# Rh (fcc): mean nearest-neighbour distance controlled by share of Rh replaced by Cu

At what share of Rh replaced by Cu does Rh (fcc) have a mean nearest-neighbour distance of 2.66 Å, within 0.01 Å? Calculations with PBE in GPAW answer this. Calculations are available only at the following settings: 0, 25, 50, 75 and 100 %.

At 100 %, the starting point, the result is 2.57 Å. Too low a value at the very first setting, which lies at one end of the range, leaves settings on one side only. Of these, 50 % is tried next and gives 2.66 Å. With that, the result lies within the tolerance, and the search stops after two runs.